### Band gap among crystals that contain cadmium

The aim is to identify, among 10 crystals that contain cadmium, a crystal with a band gap within 0.1 eV of 5.9 eV. The band gap is obtained with PBE0 in VASP for a single candidate at a time. Structural relaxation preceded these calculations and was carried out with PBE.

The following table gives the mean atomic mass of every candidate, which is available beforehand:

| candidate | structure | mean atomic mass (u) |
|---|---|---|
| MnCdTe2 | R3m | 105.6 |
| CdTe | zinc blende | 120.0 |
| Cd2PbSe2S | I-4m2 | 103.7 |
| ZnCdO2 | P3m1 | 52.4 |
| Cd2TeSe | P3m1 | 107.8 |
| Cd2SeS | Cm | 84.0 |
| ZnCdTe2 | P3m1 | 108.2 |
| Cd2HgSe2S | I-4m2 | 102.6 |
| Mg2ZnCdO4 | R3m | 36.3 |
| ZnCdP2O7 | C2 | 32.0 |

For crystals that contain cadmium, previous results indicate that the band gap is mostly smaller where the mean atomic mass is higher. The choice of the next candidate is based on this trend.

1. Starting with MnCdTe2, one obtains a band gap of 2.1 eV.
2. The value lies below the target. The search therefore turns to ZnCdP2O7, whose mean atomic mass of 32.0 u is lower, and obtains 5.8 eV.

Since this result is within the tolerance, the crystal in question is the one looked for.